Which of 12 crystals that contain calcium reaches a band gap of 1.00 eV, within 0.10 eV? To answer this, the band gap is calculated with PBEsol in Quantum ESPRESSO, one candidate after another.

The formation energy of each candidate, known from earlier calculations, is listed in the following table.

| candidate | structure | formation energy (eV/atom) |
|---|---|---|
| Ca2CuCl2O2 | I4/mmm | -2.1418 |
| Ca2NbAlO6 | P4/mmm | -3.0223 |
| SrCaTi2O6 | P4/mmm | -3.2382 |
| Ca5Te4O | I4/mmm | -1.7388 |
| Ba2CaSi6 | P-3m1 | -0.4135 |
| CaHfO3 | cubic perovskite | -3.3194 |
| Ca2IrO4 | Cmce | -2.0909 |
| CaMo6S8 | R-3 | -0.9928 |
| Ca2Cl2O | Cmmm | -2.5132 |
| CaZrNi2Sb2 | R3m | -0.7628 |
| SrCaMn2O5 | Pmmm | -2.3092 |
| Ca6As2Br3Cl3 | P-4m2 | -1.9795 |

Among crystals that contain calcium, a higher formation energy has mostly gone together with a smaller band gap in earlier results, which provides a guide for the search. Starting with SrCaTi2O6, the calculation gives a band gap of 1.87 eV. The result lies above the target, so the next candidate should have a higher formation energy. This is Ca2Cl2O, whose formation energy is -2.5132 eV/atom, and it yields 3.53 eV. With Ca2Cl2O, the result moves away from the target rather than towards it, indicating that the formation energy is not the whole story. The search continues with the remaining candidates. With the value too high, the next choice is CaZrNi2Sb2, which has a higher formation energy of -0.7628 eV/atom and gives 0.21 eV. A linear estimate from the two latest results gives a formation energy of about -1.1793 eV/atom for the target, and CaMo6S8, which at -0.9928 eV/atom comes nearest among the remaining crystals, gives 0.00 eV. Contrary to what the rule of thumb suggests, the value for CaMo6S8 lies further from the target, and the formation energy clearly does not account for everything. The search proceeds nonetheless. Because the value is below the target, Ca5Te4O is tried next, since its formation energy of -1.7388 eV/atom is lower. It returns 1.05 eV. This crystal thus meets the target of 1.00 eV, which concludes the search.